Which of these 9 crystals that contain oxygen has a density of 7.403 g/cm³, within 0.090 g/cm³? We calculate the density one candidate at a time with LDA in Quantum ESPRESSO 7.5.

For all candidates the mean atomic mass is known in advance:

```
candidate                  mean atomic mass (u)
AlGaO3 (R3c)                               28.9
TaNbIn2O8 (I-4m2)                          52.6
LiHO (P4/nmm)                               8.0
SrZrAl2O6 (P4/mmm)                         32.9
WO2F (P4/mmm)                              58.7
HfGeO3 (cubic perovskite)                  59.8
NaLiTa2O6 (R3)                             48.8
ZrTiPb2O6 (P4/mmm)                         64.9
GaCuO2 (R-3m)                              41.3
```

Earlier results for crystals that contain oxygen show that those with a higher mean atomic mass mostly have a higher density. We use this to choose the next candidate. First up is ZrTiPb2O6, which gives 8.393 g/cm³. That is too high, so the next pick has a lower mean atomic mass: TaNbIn2O8, at 52.6 u. It gives 7.363 g/cm³. So this crystal is the one we were looking for.